## Selection by ionisation energy from films with (010) faces

Target: ionisation energy of 6.655 eV (tolerance 0.070 eV). Candidates: 11 films with (010) faces. Method: PBEsol, Quantum ESPRESSO, one candidate per run. Values of the mean nearest-neighbour distance, known from earlier calculations, are:

<table>
<tr><th>candidate</th><th>crystal structure</th><th>film</th><th>mean nearest-neighbour distance (Å)</th></tr>
<tr><td>Zn3Hg2SeS4(010)</td><td>Imm2</td><td>5.9 Å</td><td>2.356</td></tr>
<tr><td>Si2GeN4(010)</td><td>P2_1/m</td><td>5.9 Å</td><td>1.692</td></tr>
<tr><td>AlGa2In2P5(010)</td><td>Imm2</td><td>7.9 Å</td><td>2.381</td></tr>
<tr><td>Ga3InN4(010)</td><td>Cm</td><td>4.9 Å</td><td>1.907</td></tr>
<tr><td>AlGaPN(010)</td><td>Cm</td><td>8.7 Å</td><td>1.999</td></tr>
<tr><td>Li2TaNbO6(010)</td><td>Amm2</td><td>13.1 Å</td><td>1.884</td></tr>
<tr><td>PdSeS(010)</td><td>Pca2_1</td><td>11.4 Å</td><td>2.276</td></tr>
<tr><td>SiGeN2O(010)</td><td>Cc</td><td>11.3 Å</td><td>1.689</td></tr>
<tr><td>Al2GaN3(010)</td><td>Imm2</td><td>9.4 Å</td><td>1.859</td></tr>
<tr><td>Ta2O5(010)</td><td>Cmmm</td><td>13.0 Å</td><td>1.929</td></tr>
<tr><td>NaCoF4(010)</td><td>Cmmm</td><td>10.7 Å</td><td>1.957</td></tr>
</table>

In earlier results for films with (010) faces, mean nearest-neighbour distance and ionisation energy mostly move in opposite directions: a larger mean nearest-neighbour distance means a lower ionisation energy. This informs which candidate is tried.

Candidate 1: AlGaPN(010), result 4.832 eV. The value is too low. SiGeN2O(010), whose mean nearest-neighbour distance is smaller at 1.689 Å, is calculated next and gives 6.642 eV. Search complete: this crystal meets 6.655 eV.